This section identifies which of 13 crystals that contain tellurium has a formation energy of -0.5024 eV/atom, within 0.0200 eV/atom. The formation energy is calculated for one candidate at a time with PBE+D3(BJ) in GPAW 26.7.0. The table below lists the mean nearest-neighbour distance of each candidate, taken from earlier calculations.

| candidate | mean nearest-neighbour distance (Å) |
|---|---|
| TaReMo2Te4S4 (Pm) | 2.503 |
| Bi6Te4Se3S2 (Cm) | 2.944 |
| W3MoTe2Se4S2 (Pm) | 2.501 |
| Bi5AsTe3Se3 (P3m1) | 2.963 |
| VTeSe (P-6m2) | 2.583 |
| Ga6Te4SeS (Cm) | 2.507 |
| MoTeS (P6_3mc) | 2.513 |
| Li5GaTeN2 (P4/mmm) | 2.086 |
| VTeSe (P-3m1) | 2.548 |
| NbSbTe4 (Pmn2_1) | 2.870 |
| Bi3SbTe6 (R-3m) | 3.067 |
| WMoTe4 (P2_1/m) | 2.732 |
| Mo4Te3Se5 (Pm) | 2.573 |

In earlier work on crystals that contain tellurium, crystals with a larger mean nearest-neighbour distance were mostly found to have a higher formation energy. The search uses this tendency to select candidates.

The first candidate is W3MoTe2Se4S2, with a formation energy of -0.5561 eV/atom.

This is too low, so a crystal with a larger mean nearest-neighbour distance is taken next: Mo4Te3Se5, whose mean nearest-neighbour distance is 2.573 Å. It gives -0.5208 eV/atom.

Mo4Te3Se5 meets the target with -0.5208 eV/atom, after two runs.